### Crystals of space group C2/m with a chosen minimum direct gap

Here we look for a crystal among 10 crystals of space group C2/m with a minimum direct gap of 2.160 eV, within 0.040 eV, calculating the minimum direct gap with rVV10 in the unnamed plane-wave code candidate by candidate.

For every candidate, the mean atomic mass is known in advance. Here it is:

```
candidate   mean atomic mass (u)
GaSe                          74
GeSnSb4Te8                   121
PS2                           32
As2S3                         49
FePS3                         37
SnBiSbTe4                    137
As2Te3                       107
C11F7                         15
GeSnBi4Se8                   119
Ge3As2P                       66
```

As a guide, earlier results show that crystals of space group C2/m with a higher mean atomic mass mostly have a smaller minimum direct gap.

Starting with GaSe, the calculation gives 0.711 eV. That is too low, so the next candidate has a lower mean atomic mass: C11F7, with 15 u. It gives 2.171 eV. This crystal is within the tolerance, and the search is complete.